# Setting the density of WMo5 (P4/mmm) through the strain along [001] under uniaxial stress

Using EAM in LAMMPS, I looked for the strain along [001] under uniaxial stress that brings the density of WMo5 (P4/mmm) to 11.732 g/cm³, to within 0.006 g/cm³. Keep in mind that we can run it at -2.4, -1.6, -0.8 and 0 %, and at no other setting.

The first setting tried was 0 %, and it gave 11.687 g/cm³.

Up to now the value is too low. It is known that stretching a crystal usually lowers its density. Following that, the search moves on to −1.6 %, where the result is 11.771 g/cm³.

A straight line through the last two runs reaches the target at about −0.86 %. The nearest setting available is −0.8 %, which gave 11.729 g/cm³.

That meets the target within the tolerance, so there was no need to go further. In all, the search used three runs.